This search goes through 12 crystals of space group Pm-3m to find a maximum zone-centre phonon frequency without LO shift of 426 cm⁻¹, within 50 cm⁻¹. We calculate the maximum zone-centre phonon frequency without LO shift with LDA in CP2K for one crystal at a time.

Earlier calculations give the mean nearest-neighbour distance of each candidate, as the following table lists.

| candidate | mean nearest-neighbour distance (Å) |
|---|---|
| SnPb3S4 | 2.8883 |
| SnPb3Te4 | 3.1631 |
| LaAl6 | 2.6367 |
| YP6 | 2.3323 |
| YB6 | 1.8011 |
| Ca3AsI3 | 3.0390 |
| Ti3AlC | 2.2213 |
| Cr3InN | 2.0795 |
| Ti3CdC | 2.2504 |
| CaB6 | 1.8466 |
| In4Se3S | 2.8585 |
| AlNi3C | 1.9983 |

To choose among the candidates, the search uses what earlier results show for crystals of space group Pm-3m, namely that a larger mean nearest-neighbour distance mostly comes with a lower maximum zone-centre phonon frequency without LO shift.

Starting with SnPb3Te4, we find a maximum zone-centre phonon frequency without LO shift of 86 cm⁻¹. The value falls short, so the search moves to a smaller mean nearest-neighbour distance. In4Se3S, at 2.8585 Å, returns 163 cm⁻¹. A linear estimate from the last two results points to a mean nearest-neighbour distance near 1.8181 Å. The closest remaining candidate is YB6 (1.8011 Å), which yields 1389 cm⁻¹. A linear estimate gives a mean nearest-neighbour distance of about 2.6317 Å. LaAl6 comes nearest among the remaining candidates, with 2.6367 Å, and its result is 599 cm⁻¹. The search ends here without a match. The results so far, together with the rule that guides the search, place the wanted crystal at a mean nearest-neighbour distance between 2.6367 Å and 2.8585 Å, but none of the untried candidates falls in that range. The closest result is that of LaAl6, at 599 cm⁻¹.